Calculations with LDA, done in CP2K, are used to find the pressure at which the minimum direct gap of H4CSN2 (Pmc2_1) comes to 3.21 eV, within a tolerance of 0.01 eV. These calculations start from structures that had already been relaxed with HSE06+D3. For reference, the available settings are 0, 1, 2 and 4 GPa, and no others.

We begin at 0 GPa, which gives 3.30 eV.

A value above the target at the outermost setting leaves settings on one side only. The next, 2 GPa, yields 3.17 eV.

A straight line through the last two runs reaches the target at about 1.4 GPa. The nearest available setting is 1 GPa, which gives 3.20 eV.

The value is now close enough to 3.21 eV, and the search ends after three runs.